The biaxial strain in the (001) plane at which the volume per atom of HfNiSi (half-Heusler) equals 16.290 Å³, to within 0.050 Å³, is found by calculations in SevenNet with SevenNet-0. Only the following settings are available for calculation: -3, -1.5, 0, +1.5 and +3 %.

A first calculation at −3 % returns 15.832 Å³. The value so far is too low. Since stretching a crystal usually gives it more volume, the next run uses −1.5 %. It gives 16.065 Å³. From the last two runs, a straight line puts the target near −0.1 %. Taking the closest setting, 0 %, gives 16.302 Å³. The result lies within the tolerance, and the search stops here, after three runs.